**Finding the biaxial strain in the (001) plane for a set maximum zone-centre phonon frequency without LO shift in GaInSbAs (Pmm2)**

Here, PBEsol calculations in VASP 6.6.1 locate the biaxial strain in the (001) plane that gives GaInSbAs (Pmm2) a maximum zone-centre phonon frequency without LO shift of 222.3 cm⁻¹ to within 1.0 cm⁻¹. Only the settings -3, -1.5, 0, +1.5 and +3 % are available for this search.

The search begins at −1.5 %, which yields 228.1 cm⁻¹.
The result lies above the target. A second run at −3 % shows the direction and gives 233.7 cm⁻¹.
A straight line through the two latest results meets the target near +0.1 %. The closest available setting is 0 %, which gives 222.0 cm⁻¹.
This lies within the tolerance, so the search stops here.